At what share of Bi replaced by Sb does Bi2TeSe2 (single layer) reach an ionisation energy of 5.653 eV, to within 0.009 eV? Calculations with PBE in GPAW answer this. Any answer must be taken from the settings that can actually be run, which are 0, 25, 50, 75 and 100 %.

At 25 %, the first value obtained is 5.759 eV. This is above the target. With only one point, the direction is not yet clear, so we try 75 % next, which gives 5.631 eV. The runs at 25 % and 75 % lie on either side of the target, so the next one is at 50 %, between them, giving 5.654 eV. This meets the target of 5.653 eV within the tolerance, so no further runs are needed. By interpolation between the runs, exactly 5.653 eV would fall at about 51.1 %.